**Biaxial strain in the (010) plane needed for a chosen density in Si3Ge4Sn (Amm2)**

We look for the biaxial strain in the (010) plane at which Si3Ge4Sn (Amm2) has a density of 4.394 g/cm³. A deviation of up to 0.008 g/cm³ is accepted. Each run is a PBEsol calculation with CP2K. The list of possible settings is fixed: -3, -2, -1 and 0 %. Runs at other settings are not possible.

The search begins at 0 %, with a result of 4.331 g/cm³. The last result is too low. The relevant physics is that stretching a crystal usually lowers its density. −1 % lies on the side this suggests. Its result is 4.393 g/cm³. The target is met at −1 %, which gives 4.393 g/cm³. The search took two runs.